Solving for biaxial strain in the (001) plane at a prescribed volume per atom of AgPt2IrMo4 (Pmm2)

For AgPt2IrMo4 (Pmm2), which biaxial strain in the (001) plane gives a volume per atom of 15.430 Å³ within 0.020 Å³? Calculations with r2SCAN in VASP 6.6.1 decide. Runs can be made only at -0.75, 0, +0.75 and +1.5 %.

First result, at 0 %, is 15.274 Å³.

The value so far is too low. Since stretching a crystal usually gives it more volume, the next setting is +1.5 %, on the side this indicates. It gives 15.565 Å³.

The last two runs, joined by a straight line, put the target near +0.80 %. Run at +0.75 %, the closest available: 15.419 Å³.

15.419 Å³ at +0.75 % is within the tolerance. Search finished after three runs.